A sequence of runs with PBEsol in SIESTA 5.4.2 is carried out to identify the pressure at which the lattice parameter a of Cu2AgSn (F-43m) equals 6.0779 Å within 0.0100 Å. The settings considered here are restricted to 0, 4, 8 and 16 GPa.

An initial run is made at 0 GPa and results in 6.2840 Å. It is known that pressure usually shortens the lattice parameters. With the current value too high, the calculation was therefore repeated at 8 GPa, which yielded 6.1677 Å. From a straight line through the two most recent results, the target is expected at about 14.2 GPa. The run is made at 16 GPa, the nearest available setting, and gives 6.0761 Å. The target is thus reached within the tolerance, and the search was completed after three runs.